## Searching among crystals that contain lanthanum for a target density of states near the Fermi level

Which of 9 crystals that contain lanthanum has a density of states near the Fermi level of 0.41 states/eV per atom, within 0.01 states/eV per atom? The density of states near the Fermi level is calculated for one candidate at a time with SCAN in VASP 6.6.1. Relaxation of the crystal structures had been carried out earlier, with r2SCAN. The table below lists the known mean atomic mass of every candidate.

| candidate | structure | mean atomic mass (u) |
|---|---|---|
| LaPd2As2 | I4/mmm | 100.32 |
| LaCu2 | P6/mmm | 88.67 |
| LaTiO3 | cubic perovskite | 46.95 |
| LaTiTeO2 | P4/mmm | 69.28 |
| LaTi2BiO6 | R32 | 53.96 |
| LaIrP | I4_1md | 120.70 |
| LaGa2 | P6/mmm | 92.79 |
| LaPt | Cmcm | 167.00 |
| LaIrSi3 | I4mm | 83.08 |

Earlier results for crystals that contain lanthanum show that those with a higher mean atomic mass mostly have a higher density of states near the Fermi level. This tendency guides the choice among the candidates.

The search begins with LaIrP. Its density of states near the Fermi level is 0.62 states/eV per atom.

Since the result is too high, the next candidate should have a lower mean atomic mass. We choose LaTiTeO2, with 69.28 u, and obtain 0.42 states/eV per atom.

This crystal matches the target of 0.41 states/eV per atom within the tolerance and is the one that was looked for.